# Pb (fcc): mean nearest-neighbour distance against share of Pb replaced by Cd

Question: at which share of Pb replaced by Cd does the mean nearest-neighbour distance of Pb (fcc) reach 3.16 Å, within 0.02 Å? We answer this with MACE-MPA-0 calculations in MACE 0.3.16. Runs are only possible at 0, 25, 50, 75 and 100 %.

Run 1 is at 0 % and gives 3.54 Å. The opening run used one end of the settings. Its value is above what we want. Only the settings on one side can help now. With 50 %, the result is 3.36 Å. We moved in the right direction but fell short. So we go on to 100 %. The result is 3.17 Å. That is within the tolerance of the target. The search ends here.